Task: find the biaxial strain in the (100) plane that brings the mean nearest-neighbour distance of MnAl2Ni (P4/mmm) to 2.506 Å (tolerance 0.001 Å). Method: MACE-MPA-0, program: MACE. The calculations are restricted to the settings -4.5, -3, -1.5 and 0 %.

Starting at -1.5 % gives 2.516 Å.

With the value too high, the next setting is chosen on the side indicated by physics: stretching a crystal usually moves its atoms apart. This gives -4.5 %, with the result 2.500 Å.

The linear estimate from the last two runs is about -3.4 %. The next run is at the nearest setting, -3 %, and gives 2.506 Å.

This meets the target: at -3 %, the value is 2.506 Å. The search took three runs.